### Target minimum direct gap among crystals of four elements

This record asks which of 17 crystals of four elements has a minimum direct gap of 4.8 eV, to within 0.1 eV. The minimum direct gap is calculated for one candidate at a time with PBEsol in SIESTA.

The candidates and their mean nearest-neighbour distances, as obtained in earlier calculations, are as follows:

\begin{tabular}{lr}
\hline
candidate & mean nearest-neighbour distance (Å) \\
\hline
SiGeSn2O8 (I-4) & 1.80 \\
Zr2HfPb3O9 (Cmmm) & 2.20 \\
Ba2CaMoO6 (I4/m) & 2.13 \\
NaScTeS (R3m) & 2.76 \\
NbVWO8 (Cm) & 1.79 \\
SrHfAl2O6 (R32) & 1.96 \\
Na3TaNb2O9 (Cm) & 2.04 \\
Mn2CuAsSe4 (Cm) & 2.44 \\
AlGaIn2S6 (P-6m2) & 2.44 \\
TiPt2SnS8 (C2/m) & 2.41 \\
BaZrGa2O6 (R32) & 2.04 \\
Sr2ZnWO6 (I4/m) & 2.07 \\
K2NaGaAs2 (Ibam) & 2.87 \\
AlGaIn4P6 (Cm) & 2.47 \\
K2CuSbBr6 (Fm-3m) & 2.86 \\
MgHfSi2O7 (C2) & 1.71 \\
Mg6Te3SeS2 (Cm) & 2.58 \\
\hline
\end{tabular}

The choice was guided by earlier results for crystals of four elements: where the mean nearest-neighbour distance is larger, the minimum direct gap is mostly smaller. The search begins with BaZrGa2O6, whose minimum direct gap comes out at 2.5 eV. As the result falls short of the target, the next candidate has a smaller mean nearest-neighbour distance. NbVWO8 (1.79 Å) yields 1.7 eV. The rule of thumb fails for NbVWO8: its result is further from the target than before. Mean nearest-neighbour distance therefore cannot be the only factor, and the search continues. To bring the value up, a candidate with a smaller mean nearest-neighbour distance is needed. MgHfSi2O7, whose mean nearest-neighbour distance is 1.71 Å, gives 4.8 eV. As this is close enough to the target of 4.8 eV, no further crystals were examined.